## Finding the share of Ga replaced by Al that gives GaAs (zinc blende) the wanted volume per atom

For GaAs (zinc blende), we search for the share of Ga replaced by Al that gives a volume per atom of 22.85 Å³, with a tolerance of 0.01 Å³. The calculations use PBEsol in VASP 6.6.1. Runs can only be done at the following settings: 0, 25, 50, 75 and 100 %.

At 75 %, our first calculation gives 22.87 Å³. That is too high. One run does not tell us which way to go, so we make a second run at 100 %, which gives 22.93 Å³. We moved away from the target, so the next run is at 25 %, on the other side. It gives 22.75 Å³. The runs at 25 % and 75 % bracket the target. We go to 50 %, between them, and get 22.82 Å³. The target of 22.85 Å³ lies between the results for the neighbouring settings 50 % and 75 %, but neither result is within the tolerance. The closer of the two is 75 %, with 22.87 Å³. A straight line between the two results reaches 22.85 Å³ at about 65 %.

All runs from this page are collected below, in the order in which they were done.

| share replaced (%) | volume per atom (Å³) |
|---|---|
| 75 | 22.87 |
| 100 | 22.93 |
| 25 | 22.75 |
| 50 | 22.82 |